**Crystals that contain oxygen: identification of a crystal with a specified formation energy**

Target: formation energy of −1.34 eV/atom, within 0.04 eV/atom, among 11 crystals that contain oxygen. Method PBE+D3(BJ), program CP2K 2026.2, one candidate per run.

Values of volume per atom for the candidates are known from earlier calculations and are given in the following table.

```
candidate   structure  volume per atom (Å³)
MgZn4O5           R3m                  12.2
BPO4             I222                  11.8
Ag2GeO3        Cmc2_1                  14.4
LiGaO2         P4/mmm                   8.5
Na2Bi2SeO3       Imm2                  20.8
Al2O3            C2/m                   9.4
LiAsO2           R-3m                  10.6
CdSnO3            R-3                  13.5
Li6BrClO2      P4/mmm                  11.5
KLuSn2O6       P4/mmm                  13.3
GeO2           P6_422                  16.6
```

The selection was guided by earlier results for crystals that contain oxygen, according to which those with a larger volume per atom mostly have a higher formation energy.

For MgZn4O5, taken first, the formation energy is found to be −1.67 eV/atom. Too low. Next is Ag2GeO3, whose volume per atom is larger (14.4 Å³). Result: −0.78 eV/atom. The target corresponds, by a straight line through the two latest results, to a volume per atom of about 13.0 Å³. KLuSn2O6 is closest at 13.3 Å³. It gives −1.90 eV/atom. A straight line through the last two results puts the target at a volume per atom of about 13.8 Å³. Of those left, CdSnO3 comes nearest (13.5 Å³) and gives −1.35 eV/atom. This result meets the target of −1.34 eV/atom, so the crystal sought has been found, after four runs.